# Pressure as a handle on the density of ZnSi2GeN4 (I-4)

What we want is the pressure at which ZnSi2GeN4 (I-4) has a density of 4.80 g/cm³, give or take 0.01 g/cm³. To find it, we run PBEsol calculations in VASP 6.6.1. Before guessing, remember that the setting can only be 0, 1.5, 3 and 6 GPa, because those are the runs we are able to do.

Our first run is at 0 GPa, and it returns 4.64 g/cm³. With the value too low, and given that pressure raises the density, the next setting to try is 1.5 GPa. It gives 4.68 g/cm³.

If the change were linear, the target would be at about 6.0 GPa. Nearest to that is 6 GPa, and the run there gives 4.79 g/cm³. That is within the tolerance, so we stop.